Task: among 13 crystals that contain selenium, find one with a minimum direct gap of 0.30 eV, within 0.03 eV. The minimum direct gap is calculated one candidate at a time with PBEsol in VASP. These calculations used structures already relaxed with r2SCAN. For all candidates, the mean atomic mass is available beforehand:

\begin{tabular}{lrr}
\hline
candidate & structure & mean atomic mass (u) \\
\hline
Cd3Se2S & I-4m2 & 88 \\
Ba3SrH6Se12N2 & P-6 & 62 \\
Ge2SnTe2Se & P3m1 & 100 \\
Pb7SeS6 & C2/m & 123 \\
Mg3Zn2Cd3Se8 & Pm & 73 \\
CuSbSe2 & Pnma & 86 \\
Mg2Cd2Te2SeS & Pmm2 & 80 \\
Zn5HgSe2S4 & Cm & 68 \\
Pb5Se2S3 & Immm & 129 \\
HfSe2 & P2\_1/c & 112 \\
Cd4Te3Se & Cm & 114 \\
Mg3Pb3Se4S2 & P4mm & 90 \\
MgCdSe2 & R3m & 74 \\
\hline
\end{tabular}

The choice rests on earlier results for crystals that contain selenium. There, the minimum direct gap is mostly smaller where the mean atomic mass is higher.

First up: Cd3Se2S. Result: 0.56 eV.

Above target, so Ge2SnTe2Se is chosen for its higher mean atomic mass of 100 u. It yields 0.54 eV.

Too high. A crystal with a higher mean atomic mass comes next: Cd4Te3Se, at 114 u. It gives 0.35 eV.

The last two points suggest, on a straight line, a mean atomic mass of about 118 u. With 123 u, Pb7SeS6 is the closest remaining choice, giving 0.32 eV.

That matches 0.30 eV within the tolerance, so this is the crystal.